HgSiPN (P3m1): choosing the strain along [11-20] under uniaxial stress to reach a target uniaxial stress

We want to find the strain along [11-20] under uniaxial stress at which HgSiPN (P3m1) has a uniaxial stress of 0.956 GPa, give or take 0.200 GPa. The runs use PBE in Quantum ESPRESSO 7.5. For this question the available settings are -1.5, -0.75, +0.75 and +1.5 %. Intermediate values cannot be run.

The first run, at -1.5 %, gives -1.748 GPa. The result so far is too low, and more stretching needs more tensile stress. On that basis the search continues with +0.75 %, which returns 0.857 GPa. The result lies within the tolerance, which completes the search after two runs.